# SrCa5Li3Pt3 (Cm): pressure needed for a given lattice parameter b

For SrCa5Li3Pt3 (Cm), the question is which pressure gives a lattice parameter b of 12.785 Å within 0.010 Å. Each run is an HSE06 calculation in the unnamed code. The answer is limited to the computed settings, which are 0, 0.5, 1 and 2 GPa.

The search begins at 0 GPa with a result of 12.890 Å.
The last result is too high. As pressure usually shortens the lattice parameters, the next candidate is 0.5 GPa, whose run gives 12.833 Å.
By linear estimate from the last two runs, the target lies near 0.92 GPa. The run at 1 GPa, the closest setting available, gives 12.781 Å.
With this run the target of 12.785 Å is reached within the tolerance, after three runs in all.